We determine the share of Se replaced by S at which ZnSe (zinc blende) attains a maximum zone-centre vibration frequency of 289 cm⁻¹ to within 5 cm⁻¹, using PBEsol in VASP. Only the settings 0, 25, 50, 75 and 100 % are admissible for the calculations.

The search begins at 100 %, with a result of 323 cm⁻¹. The first run used a setting at one end of the available range and gave a value above the target, so only settings on one side remain. The next run, at 50 %, gives 301 cm⁻¹.

A linear estimate from the last two points places the target near 23 %. We run the closest setting, 25 %, and obtain 287 cm⁻¹. With 287 cm⁻¹ at 25 %, the target is reached. In total, three runs were needed.